## Adjusting the biaxial strain in the (001) plane until Zr2Ta3NbN3 (Cm) has the required density

Which biaxial strain in the (001) plane puts the density of Zr2Ta3NbN3 (Cm) at 11.34 g/cm³, within 0.01 g/cm³? Calculations with PBEsol in VASP 6.6.1 settle it. Runs are only available at 0, +0.5, +1 and +1.5 %.

I started at 0 % and got 11.48 g/cm³. Since stretching a crystal usually lowers its density and the value so far is too high, +0.5 % is the next setting to try. It gives 11.41 g/cm³. A straight line through the last two runs reaches the target at about +1.00 %. The nearest available setting is +1 %, which gives 11.34 g/cm³. That is within the tolerance, so the search stops here.